Task: find the thickness of a film with (100) faces at which the surface energy of WO2 (rutile) reached 1.741 J/m², within 0.006 J/m². Calculations were run with AM05 in SIESTA. Only the settings 7.5, 10, 12.5 and 15 Å were available for runs.

The series began at 12.5 Å, with a result of 1.654 J/m². Too low. With only one point the direction was not known, so a second run followed at 15 Å, giving 1.626 J/m². The change went away from the target. Reversed to 10 Å, which gave 1.683 J/m². Still short of the target after a step in the right direction, so the setting was moved on to 7.5 Å. Result: 1.739 J/m². The result lay within the tolerance, so the search stopped there.